The question here is which of 8 crystals of space group I4/mcm that contain boron has a formation energy of −0.301 eV/atom, within 0.020 eV/atom. The formation energy is calculated one candidate at a time with PBE in VASP. The mean atomic mass of each candidate is already known and is listed in the following table.

```
candidate	mean atomic mass (u)
MnFe2GeB	50.01
Cr5B2P	39.07
MnNi4GeB2	47.99
Cr3GeB	47.89
V4MnGeB2	44.12
Mn4CoB2P	41.41
Mn5B2P	40.91
MnNi4SiB2	42.43
```

For crystals of space group I4/mcm that contain boron, previous results indicate that the formation energy is mostly higher where the mean atomic mass is higher. This trend is used to choose candidates.

The first candidate is Cr5B2P, and its formation energy comes out as −0.480 eV/atom. Since the value is too low, the next candidate is MnNi4SiB2, with a higher mean atomic mass of 42.43 u. Its result is −0.290 eV/atom. This crystal is the one sought, and the search ends with two runs in total.